The aim is to establish, by PBE+D3(BJ) calculations in VASP 6.6.1, the biaxial strain in the (0001) plane at which the minimum direct gap of InTe (P6_3/mmc) equals 0.937 eV to within 0.030 eV. Only the settings -3.6, -2.4, -1.2 and 0 % are available for calculation.

Starting at 0 %, the value obtained is 0.279 eV. Starting from an extreme setting produced a value that is too low, so every remaining candidate lies on the opposite side. Running -1.2 % next yields 0.498 eV. A straight line through the last two runs suggests -3.6 %. The nearest setting that can be used is -3.6 %, giving 0.932 eV. The result is within tolerance of the target of 0.937 eV, and the search closes here.